On the biaxial strain in the (11-20) plane required for a given maximum zone-centre phonon frequency without LO shift of Mg (hcp)

Calculations with PBEsol, performed in VASP, are used to determine the biaxial strain in the (11-20) plane at which Mg (hcp) attains a maximum zone-centre phonon frequency without LO shift of 275.9 cm⁻¹, to within 1.0 cm⁻¹. The set of settings at which calculations were possible is limited to -2.4, -1.6, -0.8 and 0 %.

The search begins at 0 %, where the value obtained is 253.2 cm⁻¹. A value that is too low at an extreme setting leaves only one direction open. Accordingly, −1.6 % was examined next, and it gave 268.6 cm⁻¹. A straight line through the last two results reaches the target at about −2.36 %. The nearest available setting is −2.4 %, which gives 275.4 cm⁻¹. The result is therefore within the tolerance, and the search concludes.